Searching among crystals that contain carbon for a target density

This section seeks, among 11 crystals that contain carbon, one whose density is 6.27 g/cm³ within 0.20 g/cm³. Each candidate is calculated in turn with LDA in CP2K.

For all candidates, the known mean atomic mass is given in the following table.

```
candidate     structure  mean atomic mass (u)
MoC         zinc blende                 53.98
GeSn2C           Pmn2_1                 80.52
Si3Sn3C2           P3m1                 58.05
GeSnC4             P3m1                 39.90
Si5GeC2           I-42m                 29.63
Si7Ge3C4           Imm2                 33.04
MgGaP2C2           Pmm2                 30.00
Ge2SnPb5C4         P3m1                112.33
GePbC2            P-4m2                 75.96
Si10GeC              Cm                 30.46
GeC                Iba2                 42.32
```

Earlier results for crystals that contain carbon show that those with a higher mean atomic mass mostly have a higher density. This guides the choice among the candidates.

Starting with Si10GeC, the calculation gives 2.84 g/cm³. Since the value is too low, a crystal with a higher mean atomic mass is chosen next. This is GePbC2, with 75.96 u, and it gives 9.03 g/cm³. According to a linear estimate from the last two results, the target lies at a mean atomic mass of about 55.67 u. Among those left, MoC is nearest (53.98 u) and gives 7.26 g/cm³. The last two results, joined by a straight line, point to a mean atomic mass of about 41.69 u. With 42.32 u, GeC comes closest of the remaining candidates. Its result is 6.35 g/cm³. Since the result is close enough to the target of 6.27 g/cm³, this is the crystal sought, found after four runs.